In this exercise, the biaxial strain in the (100) plane is varied until the density of Co3PdTe4 (P2/m) lies within 0.02 g/cm³ of 8.81 g/cm³. The density is calculated with MACE-MPA-0 in MACE. The settings that can be run are -3.6, -2.4, -1.2 and 0 %, and nothing in between.

Starting at -2.4 %, the result is 8.92 g/cm³. So far the result is too high, and it is known that stretching a crystal usually lowers its density. The search therefore continues with 0 % and obtains 8.68 g/cm³.

Taking a straight line through the last two points, the target falls at about -1.3 %. Running at the nearest setting, -1.2 %, gives 8.80 g/cm³. That is close enough to 8.81 g/cm³ to lie within the tolerance, so the search stops after three runs.